Aim: the share of Sn replaced by Ge that brings the lattice parameter c of VSnH (P-6m2) to 3.610 Å, within 0.030 Å. Method: PBEsol in Quantum ESPRESSO 7.5. I can run the calculations only at the following settings: 0, 25, 50, 75 and 100 %.

At 0 %, the first calculation yields 4.077 Å. Because the starting setting was already at the edge of the range and its result was too high, the search can only move in one direction. I take 50 % and obtain 3.737 Å. A straight line through the last two runs reaches the target at about 69 %. The nearest available setting is 75 %, which gives 3.599 Å. The result lies within the tolerance. I end the search after three runs.